The target is a density of 4.165 g/cm³ for CrAl3O6 (R3), within 0.005 g/cm³, and the variable to adjust is the pressure. Each run was a calculation with PET-OMat-S in UPET. The calculations were limited to the settings 0, 1.5, 3 and 6 GPa. Any answer therefore refers to one of these values rather than to a point in between.

Starting at 3 GPa gives a value of 4.217 g/cm³. It is known that pressure raises the density. As the result up to this point was too high, this pointed towards 1.5 GPa, which gave 4.190 g/cm³. The last two runs, joined by a straight line, point to about 0.1 GPa. At 0 GPa, the closest setting to that, the value is 4.162 g/cm³. This is within the tolerance, so the search ended here.